Finding the pressure that gives Al2Cu (I4/mcm) the wanted mean nearest-neighbour distance

The question here is at which pressure the mean nearest-neighbour distance of Al2Cu (I4/mcm) reaches 2.4992 Å, within 0.0020 Å. I answer it with calculations using PBEsol in VASP. For reference, the settings that can be run are 0, 1.5, 3 and 6 GPa. Values in between cannot be computed directly.

Starting at 0 GPa, the calculation gives 2.5109 Å. So far the result is too high. It is known that pressure usually brings the atoms closer together. That points to 3 GPa as the next setting, and it gives 2.4895 Å. A linear estimate from the last two points puts the target near 1.6 GPa. I run at 1.5 GPa, the closest setting, and get 2.4999 Å. The result is within the tolerance, so no further runs are needed. The search took three runs in total.

The table below lists all runs described above, in the order in which they were made.

```
pressure (GPa)  mean nearest-neighbour distance (Å)
0                                            2.5109
3                                            2.4895
1.5                                          2.4999
```